### Search over pressure for the target mean nearest-neighbour distance of ZrC (rock salt)

The aim here is to find the pressure at which ZrC (rock salt) has a mean nearest-neighbour distance of 2.3358 Å, to within 0.0009 Å. The runs were done with PBEsol in VASP. Bear in mind that we can only look at 0, 1.5, 3 and 6 GPa, since those are the settings for which runs can be done here.

At 3 GPa, the starting point, the result is 2.3262 Å. The value so far is too low. Since pressure usually brings the atoms closer together, the next setting to try is 0 GPa, which gives 2.3358 Å. This is within the tolerance of the target, so the search stops here after two runs.